Finding the pressure that gives NaZnHBr2 (Pmmm) a set lattice parameter c

MACE 0.3.16 calculations with MACE-MPA-0 guide the search. The target is a lattice parameter c of 7.183 Å for NaZnHBr2 (Pmmm), within 0.030 Å. We vary the pressure. The runs exist for 0, 5, 10 and 15 GPa, and for no other settings.

The search starts at 0 GPa, with a result of 7.488 Å.

Our current result is too high. Because pressure usually shortens the lattice parameters, we choose 10 GPa next. That run gives 7.035 Å.

We draw a straight line through the last two results. It hits the target near 6.7 GPa. We run at 5 GPa, the closest setting, and get 7.195 Å.

This is close enough. We end the search here.